Finding the biaxial strain in the (001) plane that gives HgI2 (P4_2/nmc) a chosen in-plane stress

Using PBE+D3(BJ) in Quantum ESPRESSO, we look for the biaxial strain in the (001) plane that brings the in-plane stress of HgI2 (P4_2/nmc) to −0.52 GPa, within 0.05 GPa. The runs are restricted to -2.4, -1.2, +1.2 and +2.4 %. No other settings can be used.

A first calculation at +1.2 % yields 0.22 GPa. So far the result is too high, and we know that more stretching needs more tensile stress. That points to −1.2 % as the next setting. It gives −0.26 GPa. The linear estimate based on the last two results is about −2.5 %, so the next run is at −2.4 %, the nearest available setting. It gives −0.53 GPa. That is close enough to the target of −0.52 GPa, and the search stops after three runs.